Tuning the mean nearest-neighbour distance of GaBAs2 (P-4m2) by biaxial strain in the (001) plane

To establish the biaxial strain in the (001) plane that gives GaBAs2 (P-4m2) a mean nearest-neighbour distance of 2.2080 Å, within 0.0020 Å, a series of MS2 calculations is run in VASP 6.6.1. Calculations are available only at -2, -1, 0, +1 and +2 %.

Initially, a run is made at -1 %. It returns 2.1966 Å. The value obtained so far is too low. Since stretching a crystal usually moves its atoms apart, the next setting is 0 %, which gives 2.2087 Å.

With this result inside the tolerance, the search is complete after two runs. If interpolated between the runs, a value of exactly 2.2080 Å is obtained at approximately -0.06 %.